Search over pressure for a given net spin moment per atom of Mn3Fe3GeSn (P-6m2)

Using SIESTA with LDA, a series of runs is made to locate the pressure at which the net spin moment per atom of Mn3Fe3GeSn (P-6m2) matches 1.229 μB to within 0.008 μB. Each structure had already been relaxed with PBEsol, and these calculations were performed on the resulting geometries. Calculations can be run only at the following settings: 0, 2.5, 5 and 10 GPa.

Run one is made at 0 GPa and gives 1.288 μB. The first run was made at one end of the range of settings, and its value came out too high. Only settings on one side of it therefore remain, so 2.5 GPa was run next, giving 1.265 μB.

Fitting a straight line to the last two results puts the target at roughly 6.4 GPa. The closest setting that can be used is 5 GPa, and it gives 1.244 μB. The last step went the right way but not far enough, so the next run is at 10 GPa, further on. It gives 1.202 μB. Linear interpolation between the results for 5 GPa and 10 GPa reaches the target of 1.229 μB at about 6.8 GPa, which is not an available setting. Neither neighbour lies within tolerance, and the nearer result is that of 5 GPa, at 1.244 μB.